**Identifying a crystal with a target effective electron mass among crystals that contain arsenic**

The task was to identify which of 11 crystals that contain arsenic has an effective electron mass of 0.06 mₑ within 0.01 mₑ. The effective electron mass was computed successively for individual candidates with PBE in Quantum ESPRESSO 7.5.

Earlier calculations provide the minimum direct gap for all candidates, as summarised below.

| candidate | structure | minimum direct gap (eV) |
|---|---|---|
| Cs3SbAsI9 | P3m1 | 1.585 |
| Ga7InAs3P5 | Cm | 0.763 |
| BAs | wurtzite | 2.067 |
| Al2In3As2P3 | R3m | 0.495 |
| Al5As4P | R3m | 1.861 |
| Ga7As6P | R3m | 0.297 |
| Zn3As2O8 | C2/c | 2.357 |
| B3BiSbAs | P3m1 | 0.413 |
| AlAsO4 | P3_221 | 3.871 |
| Ga2InAsP2 | P3m1 | 0.378 |
| RbCdGeAs2 | P-1 | 0.765 |

Earlier results for crystals that contain arsenic show that those with a larger minimum direct gap mostly have a larger effective electron mass. This trend was used to guide the choice among the candidates.

The search started with Cs3SbAsI9, whose effective electron mass comes out as 0.30 mₑ.

Since the result is too high, Ga7As6P, whose minimum direct gap is smaller at 0.297 eV, was calculated next, giving 0.02 mₑ.

Fitting a straight line to the last two points, the target corresponds to a minimum direct gap near 0.481 eV. Al2In3As2P3, at 0.495 eV, is the nearest candidate left and yields 0.06 mₑ.

This agrees with the target of 0.06 mₑ within the tolerance, so this crystal is the one sought, identified after three runs.